Choosing among crystals of space group R-3m by maximum zone-centre phonon frequency without LO shift

We have 8 crystals of space group R-3m. We look for one with a maximum zone-centre phonon frequency without LO shift of 854.40 cm⁻¹, within 20.00 cm⁻¹. Each candidate is calculated separately with SevenNet-l3i5+D3(BJ), using SevenNet.

The table lists the volume per atom for each candidate. These values come from earlier calculations.

| candidate | volume per atom (Å³) |
|---|---|
| LiScO2 | 12.36 |
| Li3AgF4 | 9.59 |
| LiBiO2 | 13.21 |
| Li3AgBr4 | 20.78 |
| K2BrCl | 32.95 |
| Sb2Te2Se | 29.60 |
| Li3AgCl4 | 17.28 |
| InCuO2 | 13.85 |

Earlier results for crystals of space group R-3m show that those with a larger volume per atom mostly have a lower maximum zone-centre phonon frequency without LO shift. We use this to choose the next candidate. Start with Li3AgBr4. Its maximum zone-centre phonon frequency without LO shift is 331.08 cm⁻¹. The result lies below the target. So we turn to LiScO2, which has a smaller volume per atom of 12.36 Å³. Its value is 852.16 cm⁻¹. So this is the crystal we wanted. The search took two runs.